### Tuning the Young's modulus of CaS (rock salt) by means of the biaxial strain in the (001) plane

At what biaxial strain in the (001) plane does the Young's modulus of CaS (rock salt) reach 95.6 GPa, to within 0.5 GPa? This is answered with a series of PBEsol calculations in Quantum ESPRESSO 7.5. Calculations can be carried out only at 0, +0.8, +1.6 and +2.4 %, so any answer is restricted to these settings.

Starting at 0 % gives a value of 103.0 GPa.

The first run used a setting at the end of the available range, and its result was too high. Only settings on one side therefore remain, and the next to try is +1.6 %, which gives 95.9 GPa. With this value inside the tolerance, the workflow finishes.